# Screening crystals that contain magnesium for a chosen formation energy

I looked among 10 crystals that contain magnesium for a formation energy of −2.929 eV/atom, within 0.100 eV/atom. The formation energy was calculated for one candidate after another, with rSCAN in GPAW.

The following table shows, for every candidate, the volume per atom known from earlier calculations.

```
candidate,structure,volume per atom (Å³)
MgZnO2,P3m1,11.78
MgO,rock salt,9.28
Ba2MgWO6,Fm-3m,13.39
Ba2MgTeO6,Fm-3m,13.43
Mg3P2,Pn-3m,21.47
LiMg2Ge,F-43m,18.71
Mg3AsP,Cmme,22.41
Mg2CuGe,F-43m,17.05
MgZn2S3,P3m1,20.46
SrMg3,Fm-3m,28.48
```

For crystals that contain magnesium, earlier results indicate that a larger volume per atom mostly goes with a higher formation energy, and I chose the candidates with this in mind. My first calculation was for MgZn2S3. The result is −1.214 eV/atom. The result lies above the target, so the next candidate was MgZnO2, with a smaller volume per atom of 11.78 Å³. Its result is −2.257 eV/atom. That is too high, so I turned next to a crystal with a smaller volume per atom: MgO, whose volume per atom is 9.28 Å³. It gives −2.984 eV/atom. This crystal is the one I was looking for.